### A target band gap among crystals that contain arsenic

Among 9 crystals that contain arsenic, which one reaches a band gap of 2.143 eV within 0.090 eV? The band gap is calculated for a single candidate at a time, using HSE06@PBE in GPAW 26.7.0. The geometries were not relaxed in this step, but earlier with PBEsol.

The mean atomic mass needs no new calculation. The values for all candidates are these:

```
candidate    structure  mean atomic mass (u)
AlGa5As6            Cm                    69
TaNbAs2O8           Pm                    46
B6As              R-3m                    20
BaGa2As2        P2_1/c                    85
Na6AsPSe4S4         P1                    43
Al2In3SbAs4         Cm                    82
Al2AsP            Ima2                    40
Ga2BAs3         Cmc2_1                    63
GaIn5As3P3          Cm                    80
```

Among crystals that contain arsenic, a higher mean atomic mass has mostly gone together with a smaller band gap in earlier results. This helps us decide which candidate to try.

1. The first candidate is GaIn5As3P3, and its band gap comes out as 0.832 eV.
2. The result is below the target, so we pick a crystal with a lower mean atomic mass. TaNbAs2O8, at 46 u, gives 3.294 eV.
3. A linear estimate from the last two results places the target near a mean atomic mass of 62 u. The closest remaining candidate is Ga2BAs3, at 63 u, which gives 1.379 eV.

The results so far and the rule that guided the search indicate that the crystal we are after should have a mean atomic mass between 46 u and 63 u. None of the untried candidates falls in that range, so the search ends here without a match. The closest result was that of Ga2BAs3, at 1.379 eV.